The question here is which of 10 crystals of space group Fddd has a maximum atomic spin moment of 7.08 μB, within 0.20 μB, where the maximum atomic spin moment is calculated with PBE+U in VASP one candidate at a time. We start from the volume per atom of each candidate, which earlier calculations provide, as shown in the following table.

```
candidate   volume per atom (Å³)
Mn3AgF10                   14.59
EuOs2Si2                   19.54
Na3Mn2BiO6                 12.64
BaGdAuSi3                  23.17
Fe2Ag4O5                   13.83
Na4Ni2O5                   11.95
EuRu2C2                    14.11
Li3Ni2AuO4                 11.68
Fe2HgN2O8                  11.47
Cr2Ag4O5                   13.78
```

For crystals of space group Fddd, earlier results suggest that the volume per atom and the maximum atomic spin moment mostly rise together, so those with a larger volume per atom tend to have a larger maximum atomic spin moment. This guides the choice.

For Li3Ni2AuO4, the first candidate, the calculation yields 1.68 μB. Below target. A candidate with a larger volume per atom is taken: BaGdAuSi3, volume per atom = 23.17 Å³, giving 6.96 μB. This is the crystal we were looking for, so the search ends here, after two runs.